The task is to find, among 15 crystals that contain niobium, one whose Debye temperature is 294.74 K within 20.00 K. Candidates are calculated one by one with PBE, using the unnamed code. As a starting point, the volume per atom of each candidate is taken from earlier calculations and shown in the table.

| candidate | structure | volume per atom (Å³) |
|---|---|---|
| TaNbAg2O6 | P4/m | 12.47 |
| TaNbN2 | P4/mmm | 10.78 |
| NbMo3C2N2 | P3m1 | 10.51 |
| Nb3Bi | Pm-3n | 19.39 |
| NbZn2 | cubic Laves | 15.08 |
| TaNb5N6 | P-62m | 10.94 |
| LuScTaNbO8 | P2 | 12.33 |
| Zr3NbO8 | I4/mmm | 10.98 |
| Ta2Nb3N5 | P-6m2 | 10.94 |
| Nb6BiSb | Pm-3 | 18.97 |
| NbN | I4_1md | 10.95 |
| NbN | zinc blende | 13.52 |
| NbGe2 | P6_222 | 16.46 |
| NbSi2 | P6_222 | 14.74 |
| TaNb3N4 | C2 | 10.95 |

Earlier results for crystals that contain niobium show that those with a larger volume per atom mostly have a lower Debye temperature. This trend guides the choice of candidates. We begin with TaNb3N4, which gives 728.91 K. The result lies above the target. The next candidate therefore has a larger volume per atom, namely Nb6BiSb at 18.97 Å³, and gives 343.44 K. Above the target as it is, this result calls for a crystal with a larger volume per atom. The choice falls on Nb3Bi, with 19.39 Å³, which gives 310.99 K. Here the target of 294.74 K is met, and the crystal in question has been found after three runs.